The Debye temperature of crystals that contain aluminium and the choice of a candidate

Which of 13 crystals that contain aluminium has a Debye temperature of 267.39 K, within 4.00 K? The Debye temperature is calculated with GFN1-xTB in tblite, one candidate at a time. For each candidate, previous calculations provide the volume per atom, as shown below.

\begin{tabular}{lrr}
\hline
candidate & structure & volume per atom (Å³) \\
\hline
Al2AsP & P3m1 & 21.4 \\
Al3GaIn2P6 & P3m1 & 23.1 \\
Al3Ga4As7 & C2 & 23.0 \\
Al2Ga4As3P3 & C2 & 22.5 \\
AlIn6As2P5 & R3m & 25.9 \\
Al2Ga2InAsP4 & Cm & 22.6 \\
Al3Ga3SbAs3P2 & Cm & 23.1 \\
AlGa4As4N & R3m & 21.3 \\
GaAlAs2 & P3m1 & 22.8 \\
AlGa2In2P5 & C222 & 23.5 \\
Al8As5P3 & P2 & 21.5 \\
Al2Ga2InAs2P3 & Cm & 22.7 \\
Al5GaAs3P3 & Cm & 21.7 \\
\hline
\end{tabular}

Among crystals that contain aluminium, a larger volume per atom has in earlier results mostly gone with a lower Debye temperature. The search makes use of this.

The calculation for Al5GaAs3P3, the first candidate, gives a Debye temperature of 376.91 K. As the value is above the target, AlIn6As2P5 is tried next, having a larger volume per atom (25.9 Å³). It yields 241.34 K. As the value is below the target, AlGa2In2P5 is tried next, having a smaller volume per atom (23.5 Å³). It yields 337.19 K. Status: no match. Wanted volume per atom: between 23.5 Å³ and 25.9 Å³, as inferred from the results so far and the search rule. Untried candidates in that range: none. Closest result: AlIn6As2P5, 241.34 K.